Using PBE in GPAW, I searched for the biaxial strain in the (0001) plane that gives SiGe (P-3m1) a volume per atom of 22.6 Å³, within 0.1 Å³. Only the settings 0, +1.5, +3 and +4.5 % can be calculated here.

Starting at 0 %, I get 22.1 Å³. Because stretching a crystal usually gives it more volume and the current value is too low, the next setting to try is +3 %. It gives 23.2 Å³. A straight line through the last two runs reaches the target at about +1.4 %. The nearest available setting is +1.5 %, which gives 22.6 Å³. This falls within the tolerance, so I ended the search.